The density of TaNbC2 (P-6) depends on the biaxial strain in the (0001) plane. Which biaxial strain in the (0001) plane gives 9.94 g/cm³, within 0.02 g/cm³? SevenNet-0 calculations in SevenNet are used to find out. Runs are available only at -1.5, 0, +1.5 and +3 %.

Starting at 0 % gives 10.09 g/cm³. So far the value is too high. The search moves to +3 % because stretching a crystal usually lowers its density. Result: 9.76 g/cm³. A straight line through the two latest runs meets the target at about +1.4 %. At +1.5 %, the nearest setting, the run gives 9.93 g/cm³. That is close enough to 9.94 g/cm³. Search done after three runs.